### Finding a target Young's modulus among crystals that contain yttrium

The search covers 10 crystals that contain yttrium and looks for a Young's modulus of 248 GPa ± 7 GPa. Each candidate gets its own MACE-MPA-0 calculation in MACE 0.3.16.

Earlier calculations give the volume per atom of each candidate:

| candidate | structure | volume per atom (Å³) |
|---|---|---|
| Y2ZnRh | P4/mmm | 21.5 |
| LaYSc2O6 | P-6m2 | 14.5 |
| KYSO | P2/m | 22.5 |
| DyYN2 | P4/mmm | 14.8 |
| LuYZr2O7 | Imma | 13.3 |
| Y2CrCoO6 | P-6m2 | 12.7 |
| YSn3 | Cu3Au type | 26.3 |
| Y2FeCo3B4 | C222 | 12.0 |
| LuYO3 | Cm | 13.6 |
| YNbO4 | Cmmm | 13.8 |

Earlier results on crystals that contain yttrium guide the selection. Where the volume per atom is larger, the Young's modulus is mostly lower. We start with LaYSc2O6. Its Young's modulus comes out as 161 GPa. The result falls short of the target. We move to a smaller volume per atom and pick Y2FeCo3B4 (12.0 Å³), which gives 253 GPa. This crystal meets the target of 248 GPa. The search ends after two runs.